The aim here is a minimum direct gap of 4.959 eV for GaAl3N4 (Cm), to within 0.007 eV, by adjusting the biaxial strain in the (001) plane. Each trial is a calculation with HSE06@PBE in GPAW 26.7.0. The crystal structures used here had been relaxed beforehand with a different method, PBEsol. It helps to keep in mind that the calculations cover just -1.5, -1, -0.5 and 0 %, and nothing beyond these settings.

At 0 %, the starting point, the result is 4.855 eV. The first run already used a setting at one end of the available range, and its result came out too low. That leaves only settings on one side to try, so the next run uses -0.5 %. It gives 4.910 eV. Following a straight line through the latest two runs leads to roughly -0.95 %. At -1 %, the closest setting, the value is 4.959 eV. With this, the target of 4.959 eV is met within the tolerance, and no further runs are needed.